The question here is which of 10 crystals of two elements has an elastic constant C12 of 121.99 GPa, within 4.00 GPa. We calculate the elastic constant C12 for one candidate at a time, using PBE in CP2K 2026.2. The table below gives the volume per atom for each candidate, taken from earlier calculations.

```
candidate,volume per atom (Å³)
Ni3Ge (Cu3Au type),11.61
SiSn (P-3m1),27.88
SrTe2 (Pa-3),41.32
NiCu2 (fluorite),13.88
WP (WC type),14.59
Ga2Pt (antifluorite),18.18
ScAl (CsCl type),19.28
CaPd2 (cubic Laves),19.55
VRu (CsCl type),13.65
Ge3C (R3m),18.04
```

In crystals of two elements, as earlier results show, the elastic constant C12 mostly decreases as the volume per atom becomes larger. This served as our guide in the search.

Our first candidate, VRu, gives an elastic constant C12 of 211.66 GPa. The result is above the target. We therefore pick SiSn, whose volume per atom is larger at 27.88 Å³, and obtain 36.26 GPa. A straight-line estimate through the latest two results gives a volume per atom of about 20.92 Å³. Of the candidates not yet calculated, CaPd2 lies nearest, at 19.55 Å³, and yields 73.27 GPa. Too low, so we move to a smaller volume per atom. The candidate NiCu2 has 13.88 Å³ and gives 108.87 GPa. The search is stopped at this point. Taken together, the results and the search rule place the volume per atom of the wanted crystal between 13.65 Å³ and 13.88 Å³, with 121.99 GPa as the aim. No untried candidate has a volume per atom inside that interval. The nearest value we obtained was 108.87 GPa, for NiCu2.